Searching crystals that contain hafnium for a target elastic constant C11

In this example we had 9 crystals that contain hafnium and wanted to find one with an elastic constant C11 of 70.26 GPa, within 10.00 GPa. We calculated the elastic constant C11 with PET-MAD-S 1.6 in UPET, one candidate at a time. For each candidate, the mean nearest-neighbour distance was available from earlier calculations, and we gathered these values into the table below.

| candidate | mean nearest-neighbour distance (Å) |
|---|---|
| Hf2TaC3 (P-3m1) | 2.272 |
| HfTa5C6 (P-3m1) | 2.237 |
| Hf2GaC (R-3m) | 2.431 |
| HfTeF2 (P4/mmm) | 2.254 |
| HfW2MoN4 (P-3m1) | 2.197 |
| HfGe5N8 (I-4) | 1.851 |
| Ba2ZrHfTe6 (P-3m1) | 3.080 |
| Zr2HfTa2N5 (R-3m) | 2.233 |
| HfTl2As2S6 (P-3) | 2.460 |

Our choice was guided by earlier results for crystals that contain hafnium. In those, a larger mean nearest-neighbour distance had mostly come with a lower elastic constant C11. We started with HfTa5C6. Its elastic constant C11 was 439.29 GPa. Since the value was too high, the next candidate needed a larger mean nearest-neighbour distance. We took Ba2ZrHfTe6 (3.080 Å), which gave 55.71 GPa. The last value was too low, so we looked for a smaller mean nearest-neighbour distance. With 2.460 Å, HfTl2As2S6 fit, and it gave 76.11 GPa. Since this matched the target of 70.26 GPa closely enough, we had found the crystal we wanted.